The aim here is to find the strain along [010] under uniaxial stress at which LaZn2Ni (Cmmm) has a volume per atom of 18.81 Å³ to within 0.01 Å³. We address this with PBEsol in VASP. Runs are available at 0, +1.2, +2.4 and +3.6 % and at no other settings.

The first run, at +3.6 %, gives 18.85 Å³.
The value so far is too high. Since stretching a crystal usually gives it more volume, the next run moved to +1.2 %, which gave 18.77 Å³.
A straight line through the last two runs reaches the target at about +2.4 %. The nearest available setting is +2.4 %, which gives 18.81 Å³.
This meets the target of 18.81 Å³ within the tolerance, which concludes the search.